The aim is to find, among 11 crystals of space group C2 that contain oxygen, one with a minimum direct gap of 3.50 eV ± 0.09 eV. Candidates are calculated one by one with PBE in GPAW. Earlier calculations give the formation energy for each candidate. These values are listed below.

```
candidate    formation energy (eV/atom)
TiSi3O8                          −2.757
HfSiSn2O8                        −2.099
LaYNb2O8                         −3.173
ZrSi2O6                          −2.880
Si4GeSnO12                       −2.263
HfTi2O6                          −3.050
HfSi2O6                          −2.866
TiSi2O6                          −2.786
LuInSi2O7                        −2.653
Al3BiAs2O12                      −1.763
LaTa2AlO8                        −2.899
```

Among crystals of space group C2 that contain oxygen, earlier results link a higher formation energy to a smaller minimum direct gap in most cases. We use this to choose.

First candidate: HfTi2O6. Result: 3.84 eV. To bring the value down, a crystal with a higher formation energy is chosen. This is LaTa2AlO8 (−2.899 eV/atom), which gives 3.56 eV. This crystal is the one that was looked for.